Selection from crystals that contain aluminium by elastic constant C11

Among 11 crystals that contain aluminium, one with an elastic constant C11 of 455.4 GPa to within 10.0 GPa was sought. Candidates were calculated one at a time with r2SCAN in the unnamed code. Each candidate's formation energy has been obtained in earlier calculations. The values are summarised in the following table.

```
candidate           formation energy (eV/atom)
AlCuSe2 (I-42d)                          -0.75
AlCu2AgTe4 (I-42m)                       -0.22
Nb4Al2CN (P-3m1)                         -0.72
TiAlAg2 (P4mm)                           -0.15
Sc3AlN4 (P4/mmm)                         -1.91
Ti3AlC2 (P6_3/mmc)                       -0.93
Al2RhIr (P3m1)                           -0.37
Al10WMo (P312)                           -0.23
NbAl10W (P312)                           -0.22
Li2TiAl (Heusler)                         0.09
ZrTaAl2 (P4/mmm)                         -0.36
```

For crystals that contain aluminium, earlier results indicate that the elastic constant C11 is mostly lower where the formation energy is higher. This relation was used to choose candidates.

For AlCuSe2, the first candidate, the result is 97.7 GPa. Since the value is below the target, the next choice is Sc3AlN4, whose formation energy is lower at -1.91 eV/atom. The result is 453.7 GPa. This matches 455.4 GPa within the tolerance, and the search ends with this crystal.